Which of 11 crystals of space group Cm has a minimum direct gap of 1.480 eV, within 0.070 eV? To find out, the minimum direct gap is calculated with LDA in SIESTA 5.4.2, one candidate at a time. The following table lists the volume per atom of the candidates, known from earlier calculations.

| candidate | volume per atom (Å³) |
|---|---|
| CdSn5O6 | 16.65 |
| Y3Sc2Ga3N8 | 12.23 |
| Sc3AlB2N6 | 11.68 |
| Mg2Zn5CdO8 | 11.93 |
| Al2In4Sb3P3 | 27.46 |
| GaIn3S4 | 23.91 |
| HfGeSn2N4 | 14.96 |
| ZnGe2SnN4 | 13.13 |
| CdPbS2 | 22.16 |
| Mg3ZnO4 | 10.91 |
| ZrTiO4 | 13.02 |

Earlier results for crystals of space group Cm show that those with a larger volume per atom mostly have a smaller minimum direct gap. This guides the choice of the next candidate. The search starts with CdSn5O6, whose minimum direct gap turns out to be 1.241 eV. Since the result is too low, the search turns to HfGeSn2N4, whose volume per atom is smaller at 14.96 Å³. Its result is 1.523 eV. That is close enough to the target to end the search, after two runs, with this crystal.